# NaAlTe2 (I4/mcm): adjusting the biaxial strain in the (001) plane to match a given volume per atom

We want the biaxial strain in the (001) plane that brings the volume per atom of NaAlTe2 (I4/mcm) to 27.939 Å³, with a tolerance of 0.040 Å³. To find it, we run calculations with PBEsol in VASP 6.6.1 at several settings. The available settings are limited to -1.5, -1, -0.5 and 0 %.

Our first try is at -1.5 %, and it comes out at 27.221 Å³. The current value is too low, and stretching a crystal usually gives it more volume. Both together point to -1 % as the next setting. Running it gives 27.457 Å³. From the last two results, a straight line suggests about +0.02 %. So we try 0 %, the nearest available setting. The result is 27.933 Å³. The result falls within the tolerance, so the search is finished after three runs.